## Tuning the mean nearest-neighbour distance of Ba2ZrSnO6 (P4/mmm) by pressure

For Ba2ZrSnO6 (P4/mmm), we seek the pressure at which the mean nearest-neighbour distance equals 2.1921 Å within 0.0020 Å, using rigid-ion Morse calculations in LAMMPS. For reference, the available settings are 0, 3, 6 and 12 GPa, and no others.

The search starts at 0 GPa, with a result of 2.2404 Å.
It is known that pressure usually brings the atoms closer together. With the current value too high, the next setting to try is 6 GPa, which yields 2.2141 Å.
A linear estimate from the last two runs puts the target near 11.0 GPa. The closest setting that can be used is 12 GPa, and it gives 2.1918 Å.
The result meets the target within the tolerance, which ends the search after three runs.